Screening crystals of space group I4/mmm that contain nickel for a chosen mean nearest-neighbour distance

Which of 8 crystals of space group I4/mmm that contain nickel has a mean nearest-neighbour distance of 2.4932 Å, within 0.0050 Å? The mean nearest-neighbour distance is calculated with MACE-MPA-0 in MACE, one candidate at a time.

For all candidates the mean atomic mass is known beforehand:

```json
[
  {"candidate": "NiCu2Pt", "mean atomic mass (u)": 95.22},
  {"candidate": "NiRh2", "mean atomic mass (u)": 88.17},
  {"candidate": "BaNi2As2", "mean atomic mass (u)": 80.91},
  {"candidate": "PrNi2Sb2", "mean atomic mass (u)": 100.36},
  {"candidate": "CaNi2As2", "mean atomic mass (u)": 61.46},
  {"candidate": "CoNi3", "mean atomic mass (u)": 58.75},
  {"candidate": "FeCo2Ni2", "mean atomic mass (u)": 58.22},
  {"candidate": "SrNi2As2", "mean atomic mass (u)": 70.97}
]
```

Among crystals of space group I4/mmm that contain nickel, a higher mean atomic mass mostly goes with a larger mean nearest-neighbour distance, according to earlier results. The search uses this. The search starts with NiRh2: 2.6085 Å. This is more than the target, which points toward a lower mean atomic mass. CaNi2As2, with 61.46 u, gives 2.5180 Å. The value is too high, so FeCo2Ni2 is tried next for its lower mean atomic mass of 58.22 u. It gives 2.4705 Å. Through the last two results, a straight line meets the target near a mean atomic mass of 59.77 u. CoNi3, with 58.75 u, is closest of those left and gives 2.4929 Å. That meets the target of 2.4932 Å, and the search stops after four runs.